Which of 11 films with (11-20) faces has an ionisation energy of 4.751 eV, within 0.050 eV? We calculated the ionisation energy one candidate at a time with WC in GPAW. The geometries used here come from earlier relaxations with PBEsol.

The table below lists the band gap of each candidate, as known from earlier calculations.

```
candidate	crystal structure	film	band gap (eV)
Mg3Te2S(11-20)	P-3m1	10.0 Å	0.44
SrCd2Sb2(11-20)	–	9 Å, Sb at the surface	0.68
LiGaO2(11-20)	R-3m	8.7 Å	2.63
SiC2(11-20)	P-3m1	4.4 Å	0.17
AlSb(11-20)	wurtzite	6.5 Å	0.52
Y2ScAlO6(11-20)	–	8 Å, O at the surface	3.73
AlGaPN(11-20)	P3m1	5.3 Å	1.03
MgZnSe2(11-20)	R3m	6.1 Å	2.32
Ge3TeSeS(11-20)	P3m1	7.9 Å	0.76
MgZnO2(11-20)	P3m1	9.8 Å	2.09
Ca6Pb4S5F10(11-20)	–	10 Å, Pb at the surface	2.25
```

The choice is guided by earlier results for films with (11-20) faces, in which a larger band gap mostly came with a higher ionisation energy.

We started with AlGaPN(11-20), which gives 5.392 eV. The result exceeds the target, so the next choice was SiC2(11-20), with its smaller band gap of 0.17 eV. It gives 4.623 eV. A straight line through the last two results puts the target at a band gap of about 0.31 eV. Of the remaining candidates, Mg3Te2S(11-20) (0.44 eV) comes nearest, and it gives 4.757 eV. With this the target of 4.751 eV is met within the tolerance, and this crystal is the answer.